Search for the strain along [010] under uniaxial stress that brings the density of TiSi2O6 (C2) to 2.58 g/cm³, within 0.01 g/cm³. The values are calculated with LAK in VASP. Only the following settings are available: -2, -1, 0, +1 and +2 %.

First run: −2 %, giving 2.65 g/cm³. Because stretching a crystal usually lowers its density and the current value is too high, the next setting to try is 0 %. This yields 2.60 g/cm³. From the last two runs, a straight line puts the target at about +0.8 %. At +1 % the value is 2.58 g/cm³. This lies within the tolerance. The search ends.